A target ionisation energy sought within films that contain sulfur

This entry records the search for a crystal, among 12 films that contain sulfur, with an ionisation energy of 5.466 eV, within 0.100 eV. The ionisation energy is calculated with HSE06@PBE in GPAW 26.7.0, one candidate at a time. The calculations start from structures that had already been relaxed at the PBEsol level. The following table lists the band gap of the candidates, taken from previous calculations.

\begin{tabular}{lrrr}
\hline
candidate & crystal structure & film & band gap (eV) \\
\hline
LiAlS2(11-20) & P3m1 & 11.3 Å & 3.50 \\
Li2S(110) & antifluorite & 12.0 Å & 4.51 \\
CaCdS2O8(010) & Amm2 & 6.9 Å & 5.77 \\
NaBiS2(010) & Fdd2 & 11.6 Å & 1.34 \\
Cd2HgSe2S(100) & Imm2 & 8.5 Å & 1.89 \\
Na2SO4(010) & Fddd & 12.2 Å & 6.13 \\
GeS2(110) & I-42d & 9.8 Å & 3.10 \\
SnS(110) & Pnma & 5.6 Å & 1.33 \\
ZnBeTeS(010) & Cm & 9.7 Å & 2.85 \\
Rb2S3(100) & Cmc2\_1 & 11.0 Å & 2.49 \\
ZnCdHgS3(11-20) & P3m1 & 6.0 Å & 2.55 \\
Bi3SbTe3S3(010) & Cm & 4.2 Å & 2.40 \\
\hline
\end{tabular}

For films that contain sulfur, previous results show a tendency for the ionisation energy to be higher where the band gap is larger. This is used to guide the search.

The initial calculation, for Li2S(110), returns 6.099 eV. With the value too high, GeS2(110) is chosen next for its smaller band gap of 3.10 eV. The calculation returns 7.392 eV. The result for GeS2(110) runs against the expected trend, moving away from the target. The band gap therefore offers only partial guidance, and the search continues. With the value too high, SnS(110) is chosen next for its smaller band gap of 1.33 eV. The calculation returns 5.472 eV. The deviation from the target is within the tolerance, which identifies this crystal as the one sought.